This search seeks the pressure for which SiC2N4 (Pn-3m) has a change in volume per atom of −3.22 %, with a tolerance of 0.10 %. Each run is an r2SCAN+D4 calculation performed in the unnamed plane-wave code. Calculations are available only at the following settings: 1, 2, 3 and 4 GPa.

The first run, at 2 GPa, gives −1.71 %. This is above the target, and a single run does not show in which direction to move. A second run is therefore made at 4 GPa, giving −3.28 %.

This is within the tolerance around the target, and no further runs are needed. The search required two runs in total. Interpolating between the calculated points, the setting for exactly −3.22 % is estimated at about 3.92 GPa.